Searching crystals that contain indium for a wanted band gap

Here the candidates are 8 crystals that contain indium, and the target is a band gap of 5.793 eV within 0.080 eV. We compute it with HSE03 in VASP for one crystal at a time. Before the calculations, all structures were relaxed with a different method, PBEsol. The following table gives the known mean atomic mass of each candidate.

```
candidate  structure  mean atomic mass (u)
In3SbAs2        P3m1                 102.7
YAl2InN4        Pmmm                  39.2
InCuSn2O6       Pmm2                  51.2
AlInP2           R3m                  50.9
Ga3InAs4       P-43m                  78.0
GaIn3As4       P-43m                  89.2
AlInB2O6         R-3                  25.9
InSb       rock salt                 118.3
```

Previous results for crystals that contain indium indicate that the band gap is mostly smaller when the mean atomic mass is higher. That helps us choose among the candidates.

Our first candidate, AlInP2, gives 1.876 eV.

With the value too low, the next choice is AlInB2O6, which has a lower mean atomic mass of 25.9 u and gives 5.751 eV.

This is the crystal that meets the target of 5.793 eV, so the search is complete.